At which thickness of a film with (010) faces does the density of states near the Fermi level of VWSi4 (Cmmm) come to 0.54 states/eV per atom, within 0.02 states/eV per atom? Calculations with PBE in CP2K 2026.2 are used to answer this. Before the present calculations, each structure was relaxed with PBEsol. Only the following settings can be computed: 3.9, 7.8, 11.7 and 15.6 Å.

The search begins at 7.8 Å, which gives 0.63 states/eV per atom. A second run at 3.9 Å is needed to establish the direction, since the first value is too high. It gives 1.18 states/eV per atom.

The change moved away from the target. A run on the other side, at 15.6 Å, gives 0.53 states/eV per atom. This meets the target within the tolerance. The search ends after three runs.